A crystal is sought among 13 crystals that contain palladium whose Fermi velocity lies within 0.2 ×10⁵ m/s of 8.3 ×10⁵ m/s. The candidates are calculated in turn with PBE, run in Quantum ESPRESSO. Earlier calculations have already determined the volume per atom of each candidate. These values are listed here.

```json
[
  {"candidate": "MnPd", "structure": "NiAs type", "volume per atom (Å³)": 15.3},
  {"candidate": "MnPd3", "structure": "Cu3Au type", "volume per atom (Å³)": 15.1},
  {"candidate": "MnFePd2", "structure": "I-4m2", "volume per atom (Å³)": 14.3},
  {"candidate": "Ni2Pd", "structure": "P-3m1", "volume per atom (Å³)": 12.6},
  {"candidate": "Co2NiPd", "structure": "P-6m2", "volume per atom (Å³)": 12.2},
  {"candidate": "PdSi", "structure": "P4/nmm", "volume per atom (Å³)": 14.5},
  {"candidate": "Li2Pd", "structure": "R3m", "volume per atom (Å³)": 15.8},
  {"candidate": "LiPd2Ge", "structure": "Heusler", "volume per atom (Å³)": 14.0},
  {"candidate": "Co3Pd", "structure": "P-6m2", "volume per atom (Å³)": 12.2},
  {"candidate": "NbPd3", "structure": "I4/mmm", "volume per atom (Å³)": 15.6},
  {"candidate": "GaNiCuPd", "structure": "F-43m", "volume per atom (Å³)": 13.1},
  {"candidate": "Au3Pd", "structure": "Cu3Au type", "volume per atom (Å³)": 17.2},
  {"candidate": "Fe2CoPd", "structure": "P-6m2", "volume per atom (Å³)": 12.7}
]
```

The choice is guided by a trend seen in earlier results for crystals that contain palladium: where the volume per atom is larger, the Fermi velocity is mostly higher.

The first candidate is Ni2Pd. Its Fermi velocity comes out as 2.4 ×10⁵ m/s. A candidate with a larger volume per atom should bring the value up. The next one is Au3Pd, whose volume per atom is 17.2 Å³, and it gives 8.2 ×10⁵ m/s. This matches the target of 8.3 ×10⁵ m/s within the tolerance. The crystal sought has been found.